In this section I look among 13 films that contain germanium for one whose ionisation energy is 4.361 eV, to within 0.200 eV. Each candidate was calculated in turn with HSE06@PBE, using GPAW. The geometries come from an earlier relaxation with LDA. The table below gives the band gap for each candidate, as obtained in earlier calculations.

| candidate | crystal structure | film | band gap (eV) |
|---|---|---|---|
| Ge5Te4S(010) | Cm | 6.1 Å | 0.75 |
| SiGeN2O(010) | Cc | 5.6 Å | 3.41 |
| Ge2SiN4(010) | P2_1/m | 7.5 Å | 2.22 |
| GeO2(101) | rutile | 9.6 Å | 2.93 |
| SiGe(001) | Pmma | 22.0 Å, H-capped | 1.23 |
| Si2Ge3Sn(010) | Imm2 | 12.0 Å, H-capped | 1.19 |
| ZnGeN2(100) | Pna2_1 | 10.8 Å | 2.38 |
| MgGeN2(100) | Pna2_1 | 13.7 Å | 2.77 |
| Zn2GeS4(101) | I-42m | 4.7 Å | 3.98 |
| GeSnS2(010) | Cm | 7.7 Å | 1.23 |
| GeSnTe2(010) | Cm | 4.3 Å | 0.81 |
| SiGe4(100) | C2/m | 5.7 Å, H-capped | 2.38 |
| MgGeO3(11-20) | R-3 | 7.4 Å | 4.54 |

Among films that contain germanium, a larger band gap has mostly gone together with a higher ionisation energy in earlier results, and I let this guide my choice.

1. The search starts with MgGeO3(11-20). Its ionisation energy is 8.395 eV.
2. Too high. The next choice is therefore SiGe(001), with a smaller band gap of 1.23 eV. Its result is 4.791 eV.
3. A linear estimate from the last two results places the target near a band gap of 0.84 eV. The closest remaining candidate is GeSnTe2(010) (0.81 eV), which gives 4.478 eV.

This is the crystal I was looking for, so the search ends here, after three runs.